Calculations with PBEsol in Quantum ESPRESSO 7.5 were used to find the biaxial strain in the (0001) plane at which LaYH6O6 (P-6) has an in-plane stress of −2.86 GPa, within 0.30 GPa. Runs can only be carried out at the following settings: -2.4, -1.2, +1.2 and +2.4 %.

A value of 1.29 GPa was obtained from the first run, at +1.2 %. The run so far gave a value that is too high, and more stretching needs more tensile stress. This points towards −1.2 %, which was run next and gave −1.42 GPa. A linear estimate from the last two runs puts the target at about −2.5 %, so the nearest setting available, −2.4 %, was used next. It gave −2.89 GPa. This agrees with the target of −2.86 GPa within the tolerance. In total, three runs were made.